**Progress on matching a set transverse speed of sound among crystals of space group P1 that contain sulfur**

We set out to find which of 9 crystals of space group P1 that contain sulfur has a transverse speed of sound of 1.629 km/s, within 0.010 km/s, calculating the transverse speed of sound with PET-OMat-S+D3(BJ) in UPET for one candidate at a time. The mean atomic mass of every candidate is already known and is listed in the table below.

| candidate | mean atomic mass (u) |
|---|---|
| Mg5ZnHg2Se4S4 | 64.5 |
| ZnCd8Hg3Se10S2 | 100.8 |
| MgZn2HgSe2S2 | 72.2 |
| In4Cu4TeSe3S4 | 75.4 |
| In2Cu2TeSeS2 | 78.4 |
| Mg3Zn3Hg2Se4S4 | 69.6 |
| In4Cu4Te3SeS4 | 81.5 |
| GaIn3S6 | 60.7 |
| InCuTeS | 84.5 |

Since earlier work on crystals of space group P1 that contain sulfur found that a higher mean atomic mass usually accompanies a lower transverse speed of sound, the candidates were chosen with this in mind. For In2Cu2TeSeS2, the first candidate, the transverse speed of sound turned out to be 1.931 km/s. That was higher than wanted, so the search continued with ZnCd8Hg3Se10S2, which has a higher mean atomic mass at 100.8 u. Its result was 1.552 km/s. As that fell short of the target, InCuTeS followed, a crystal with a lower mean atomic mass (84.5 u), and it gave 1.879 km/s. After three runs, the search closes without finding the crystal it was looking for. The rule behind the search, applied to the results so far, calls for a mean atomic mass between 84.5 u and 100.8 u, but no candidate that remains untried lies within those bounds. Of the crystals computed, ZnCd8Hg3Se10S2 came closest, with 1.552 km/s.